For SrEuZrHfO6 (F-43m), the pressure is adjusted until the calculated lattice parameter a lies within 0.0050 Å of 8.2363 Å. All runs use PBE in VASP 6.6.1. Calculations are available only at the following settings: 0, 2, 4 and 6 GPa.

At 0 GPa the calculation yields 8.3054 Å.

It is known that pressure usually shortens the lattice parameters. With the present value too high, the next run uses 4 GPa and gives 8.2396 Å.

The deviation from 8.2363 Å is within the tolerance. The search is complete after two runs.